### Identifying crystals that contain fluorine with a target minimum direct gap

Using the unnamed code at the rVV10 level, we calculate the minimum direct gap of 14 crystals that contain fluorine one at a time until a value of 4.051 eV, within 0.100 eV, is found.

The formation energy of each candidate, known from earlier calculations, is listed below.

```
candidate              formation energy (eV/atom)
CsLiZnF4 (P4/mmm)                          -2.623
GeSnF4 (P2_1)                              -2.328
H2C8SNF3 (P-1)                             -0.387
CdPbPF (P4/nmm)                            -0.881
SrCdPF (P4/nmm)                            -1.888
Ge4NClF4 (Cm)                              -1.388
H2C10SO2F4 (P-1)                           -0.502
C5F4 (P2_1/c)                              -0.832
Sr2GeSnF8 (P4mm)                           -3.191
Pb4NClF4 (Cm)                              -1.478
SiH22C16Br6N2F2 (P-1)                      -0.367
CsCaLiF4 (P4/mmm)                          -3.166
BiTeF (P6_3mc)                             -1.167
GeSnPb2F8 (P4mm)                           -2.409
```

In the case of crystals that contain fluorine, earlier work shows that a higher formation energy is largely associated with a smaller minimum direct gap, and the search is steered accordingly. For the first candidate, SiH22C16Br6N2F2, the calculated minimum direct gap is 2.053 eV. As this falls short of the target, a crystal with a lower formation energy is chosen next: SrCdPF, with -1.888 eV/atom, which gives 1.108 eV. The result for SrCdPF moved away from the target, contrary to the rule of thumb, indicating that the formation energy alone does not determine the outcome. The search therefore continues. With the value too low, a lower formation energy is sought, and CsCaLiF4 (-3.166 eV/atom) is selected. It returns 4.084 eV. This crystal therefore meets the criterion of 4.051 eV, and the search concludes after three runs.